In search of the right pressure: the mean nearest-neighbour distance of CdAs2 (I4_122)

Calculations with AM05, performed in SIESTA 5.4.2, are used to locate the pressure at which CdAs2 (I4_122) has a mean nearest-neighbour distance of 2.5314 Å, within 0.0020 Å. Within this study, a crystal can be computed at 0, 1.5, 3 and 4.5 GPa only.

Starting at 0 GPa gives a value of 2.5436 Å. It is well established that pressure usually brings the atoms closer together. As the current result was too high, the setting 3 GPa was the sensible next choice, and it returned 2.5206 Å. A straight line through the previous two results meets the target at approximately 1.6 GPa. Running at the nearest available setting, 1.5 GPa, gives 2.5306 Å. The value is acceptably close to 2.5314 Å, and no further runs are required.